The aim is to find, among 8 crystals of three elements, a crystal whose mean nearest-neighbour distance is 2.132 Å within 0.030 Å. We use rev-vdW-DF2 in VASP and calculate one candidate at a time.

For guidance, the table below gives the known mean atomic mass of each candidate.

| candidate | mean atomic mass (u) |
|---|---|
| Pb8Se7S (Amm2) | 140.15 |
| GeBi2Se4 (R-3m) | 115.21 |
| WBiBr (P-6m2) | 157.57 |
| MoCl2O2 (Pmc2_1) | 39.77 |
| Mo2Te3Se (Pm) | 108.95 |
| Sn2SeS3 (Cm) | 68.76 |
| MgSnTe2 (P-6m2) | 99.55 |
| W3S4O5 (Amm2) | 63.31 |

Earlier work on crystals of three elements shows that their mean nearest-neighbour distances mostly grow with their mean atomic masses, so the mean atomic mass of a candidate is a fair guide to its mean nearest-neighbour distance.

For MgSnTe2, the first candidate, the mean nearest-neighbour distance is 2.850 Å. Since the value is too high, we move to MoCl2O2, which has a lower mean atomic mass (39.77 u). The result is 1.964 Å. A straight line through the last two results puts the target at a mean atomic mass of about 51.11 u. Of the crystals left, W3S4O5 comes nearest, at 63.31 u, and gives 1.981 Å. We need a higher value, so we choose Sn2SeS3 with its higher mean atomic mass of 68.76 u. It gives 2.619 Å. The search ends here without a match. Going by the results so far and the rule that guided the search, the crystal we want should have a mean atomic mass between 63.31 u and 68.76 u, but none of the candidates we have not yet tried falls in that range. The closest result was that of W3S4O5, at 1.981 Å.